**Finding the biaxial strain in the (001) plane that gives a target minimum direct gap for GaInP2 (Pmn2_1)**

Calculations with HSE06@PBE in GPAW were used to find the biaxial strain in the (001) plane at which the minimum direct gap of GaInP2 (Pmn2_1) is 1.627 eV, within 0.004 eV. Before these calculations, all crystal structures were relaxed with PBE. There are no runs outside -2.25, -1.5, -0.75 and 0 %, so intermediate settings cannot be checked.

Starting at 0 % gives 1.543 eV. Result of the first run is too low, and it was taken at the outermost setting. The search therefore continues on the only side left, with -1.5 %, giving 1.601 eV. The last two runs, joined by a straight line, reach the target at roughly -2.17 %. At -2.25 %, the nearest possible setting, the result is 1.626 eV. That is close enough to 1.627 eV to be within the tolerance, so no further runs are needed.